**Zr3CN (R3c) with the biaxial strain in the (0001) plane varied to match a required mean nearest-neighbour distance**

We wanted to find the biaxial strain in the (0001) plane at which the mean nearest-neighbour distance of Zr3CN (R3c) came to 2.303 Å, within 0.002 Å, and answered this with PBE calculations in ABINIT. Calculations were limited to the settings 0, +1.2, +2.4 and +3.6 %.

At 0 %, the first calculation gave 2.286 Å. The result so far was too low. Since stretching a crystal usually moves its atoms apart, the next run used +2.4 %, which gave 2.308 Å.

The results at 0 % and +2.4 % enclosed the target, so +1.2 % was chosen next. This gave 2.296 Å. The runs for +1.2 % and +2.4 %, neighbours among the available settings, lay on either side of 2.303 Å. Both were outside the tolerance, so no setting was found. The nearer result was 2.308 Å for +2.4 %. Along a straight line between the two results, the target would have been reached at about +1.9 %.

The runs, in the order in which they were made, were as follows.

| strain (%) | mean nearest-neighbour distance (Å) |
|---|---|
| 0 | 2.286 |
| 2.4 | 2.308 |
| 1.2 | 2.296 |